### Which volume per atom gives Fe (fcc) the pressure we want

What volume per atom puts the pressure of Fe (fcc) at -25 GPa? Within 2 GPa is good enough. We try settings one by one with r2SCAN in the unnamed plane-wave code. The choices are 9.538, 9.935, 10.73 and 11.127 Å³. Those are the only settings we can run.

We start at 10.73 Å³. That gives -20 GPa. The last value was too high. We know a smaller volume means a higher pressure. That tells us the side to search. 11.127 Å³ is next, and it gives -28 GPa. So the search ends without a match. The target is -25 GPa. It sits between 10.73 Å³ and 11.127 Å³. There is no setting between those two. The best we have is 11.127 Å³, which gives -28 GPa. A linear estimate puts the target at about 10.98 Å³.